## Finding the strain along [0001] under uniaxial stress that gives HfNbAlC (P-3m1) a chosen mean nearest-neighbour distance

The aim is to find the strain along [0001] under uniaxial stress at which HfNbAlC (P-3m1) has a mean nearest-neighbour distance of 2.385 Å, to within 0.001 Å. Each trial setting is calculated with PBEsol using Quantum ESPRESSO 7.5. Runs are available at -1.5, 0, +1.5 and +3 % and at no other settings.

We begin at 0 % and obtain 2.372 Å. The value obtained so far is too low. Since stretching a crystal usually moves its atoms apart, the next run uses +1.5 %, which gives 2.379 Å. At +3 %, the available setting closest to the linear estimate of +2.8 % from the last two runs, the result is 2.386 Å. With this result inside the tolerance, we stop after three runs.

The table below lists every run described above, in the order in which it was made.

```
strain (%)  mean nearest-neighbour distance (Å)
0                                         2.372
1.5                                       2.379
3                                         2.386
```